One candidate at a time, the effective hole mass of 10 crystals that contain aluminium is calculated with WC in GPAW until one comes to 0.22 mₑ, within 0.03 mₑ. Earlier calculations give the band gap of each candidate:

| candidate | structure | band gap (eV) |
|---|---|---|
| AlPSe2S2 | C2 | 1.42 |
| AlP | zinc blende | 1.46 |
| YAlN2 | R-3m | 0.63 |
| ScAlO3 | R3c | 4.74 |
| AlCu2BSe4 | I-4 | 1.34 |
| Al3SbAs2 | P3m1 | 0.69 |
| GaAlAs2 | R3m | 0.78 |
| ScAlGa2N4 | P3m1 | 2.44 |
| AlIn3P4 | P-43m | 1.18 |
| CaAl2S4 | spinel | 2.40 |

In earlier results for crystals that contain aluminium, the effective hole mass is mostly larger when the band gap is larger. This is used to choose the next candidate.

For ScAlO3, the first candidate, the effective hole mass comes out as 1.07 mₑ. Too high. The next choice is ScAlGa2N4, whose band gap is smaller at 2.44 eV. It yields 0.57 mₑ. The straight line through the last two results reaches the target at a band gap of about 0.83 eV, and GaAlAs2 (0.78 eV) is closest among those left. It gives 0.17 mₑ. A straight line through the last two results puts the target at a band gap of about 0.99 eV. Of the remaining candidates, AlIn3P4 comes nearest, with 1.18 eV. It gives 0.22 mₑ. It matches the target of 0.22 mₑ. Search complete after four runs.